# Tuning the shear strain between [1-100] and [0001] to reach a chosen minimum direct gap in Si6GeC5 (P31m)

Here is the question. At which shear strain between [1-100] and [0001] does the minimum direct gap of Si6GeC5 (P31m) reach 2.16 eV, within 0.01 eV? We answer it with HSE06 calculations in the unnamed plane-wave code. The catch is that runs exist for 0, +1.5, +3 and +4.5 % and for nothing in between.

Start with 0 %. The value comes out at 2.27 eV. With the extreme setting yielding an excessive value in the first run, the remaining candidates all lie on a single side. The subsequent calculation at +3 % returns 2.20 eV. Draw a straight line through the last two runs. It hits the target at about +4.7 %. The nearest setting we can use is +4.5 %, and it gives 2.16 eV. That result falls inside the tolerance. The search ends here, with three runs in total.